Calculations with HSE06 in the unnamed plane-wave code, made for one candidate at a time, are to find which of 14 crystals of space group P-62m that contain silicon has a density of states near the Fermi level of 0.425 states/eV per atom, within 0.010 states/eV per atom.

Earlier calculations give the volume per atom of each candidate, as listed below.

| candidate | volume per atom (Å³) |
|---|---|
| Cu2Si | 12.403 |
| HfMoSi | 16.376 |
| ZrRuSi | 15.666 |
| TiTaSi | 15.550 |
| Pd2Si | 13.982 |
| Ti3Ta3SiGe2 | 15.936 |
| Ti6Si2Ge | 15.668 |
| TiNbSi | 15.659 |
| ZrTiSi | 17.413 |
| Pt2Si | 14.403 |
| HfTiSi | 17.084 |
| Ti3Nb3SiGe2 | 16.039 |
| TaMoSi | 15.110 |
| Mo6Si2Ge | 14.597 |

Previous results for crystals of space group P-62m that contain silicon show volume per atom and density of states near the Fermi level rising mostly together, those with a larger volume per atom having a higher density of states near the Fermi level. This guides the selection. First, Pd2Si is calculated. Its density of states near the Fermi level comes out as 0.157 states/eV per atom. The value falls short of the target, so the search moves to a larger volume per atom, taking HfMoSi (16.376 Å³). Its result is 0.696 states/eV per atom. The last two results, joined by a straight line, point to a volume per atom of about 15.172 Å³. The next candidate is TaMoSi, whose volume per atom of 15.110 Å³ comes closest, and it gives 0.245 states/eV per atom. A straight line through the last two results puts the target at a volume per atom of about 15.615 Å³. Among the crystals left, TiNbSi comes nearest, with 15.659 Å³, and it gives 0.418 states/eV per atom. The result agrees with 0.425 states/eV per atom within the tolerance, which identifies this crystal as the one sought.